### Density of Sn3Te2S (P-3m1) as a function of strain along [0001] under uniaxial stress

The question is: what strain along [0001] under uniaxial stress brings the density of Sn3Te2S (P-3m1) to 5.978 g/cm³, to within 0.004 g/cm³? The calculations use PBE in VASP 6.6.1. Runs can be done at -2, -1, 0, +1 and +2 %, and at no other setting.

The first setting tried is +2 %, which gives 5.888 g/cm³. At this point the result is too low. It is known that stretching a crystal usually lowers its density. Applying this, the next setting is 0 %, and the run gives 5.932 g/cm³. The linear estimate from the last two runs is about -2.1 %. At -2 %, the nearest available setting, the result is 5.976 g/cm³. The value is close enough to the target of 5.978 g/cm³, so no further run is needed.